We sought the share of Sr replaced by Pb at which the longitudinal speed of sound of SrTe (rock salt) reaches 3.45 km/s, within 0.03 km/s, using PET-OMAD-S calculations in UPET 0.3.1. Runs are available at 0, 25, 75 and 100 % and at no other settings.

At 25 %, the calculated value is 3.27 km/s. The value is too low. A further run at 0 % was needed to determine the direction of the trend, and gives 3.47 km/s. This meets the target within the tolerance, and the search is therefore complete.